**The minimum direct gap of AlAgS2 (P3m1) as a function of thickness of a film with (11-20) faces**

The question taken up next concerns AlAgS2 (P3m1): which thickness of a film with (11-20) faces gives it a minimum direct gap of 1.96 eV, to within 0.01 eV? It is settled by calculations with r2SCAN in the unnamed plane-wave code. The structures used here are those obtained from a preceding relaxation with PBEsol. Calculations are available at 5.2, 8.7, 12.2 and 15.7 Å and at no other settings.

We begin at 5.2 Å, where the calculation yields 1.58 eV.

The first run was placed at one end of the range of settings, and its result came out too low. Only settings on one side are left to try, so the search moves to 12.2 Å, which gives 1.97 eV. This lies within the tolerance of the target, and the search ends after two runs.